We search for the biaxial strain in the (100) plane that brings the band gap of Al3GaB2P6 (Cm) to 0.60 eV ± 0.01 eV, using PBE in ABINIT. Runs are restricted to -4.5, -3, -1.5 and 0 %, with no intermediate settings possible.

At -4.5 %, the first calculation yields 0.44 eV.

Too low a value from the first run, made at the outermost setting, leaves one side to search. Running -1.5 % next yields 0.67 eV.

A linear estimate from the last two points gives about -2.4 %. The closest setting available, -3 %, gives 0.60 eV.

The tolerance is met, and the search concludes.